Search for the strain along [110] under uniaxial stress that yields a specified volume per atom in MgSiP2 (I-42d)

For MgSiP2 (I-42d), the strain along [110] under uniaxial stress is sought at which a volume per atom of 20.47 Å³ is obtained, with a tolerance of 0.02 Å³. All runs were carried out with r2SCAN in VASP. Runs can be carried out at -4.5, -3, -1.5 and 0 % and at no other settings.

The search is started at 0 %, which yields 20.78 Å³. Because stretching a crystal usually gives it more volume, and the current value is too high, the search was moved to -1.5 %. There, 20.69 Å³ was obtained.

A linear estimate from the last two runs places the target at about -5.2 %. The calculation is therefore performed at -4.5 %, the closest available setting, and yields 20.46 Å³. This result meets the target within the tolerance. The search was accordingly concluded, three runs having been made in all.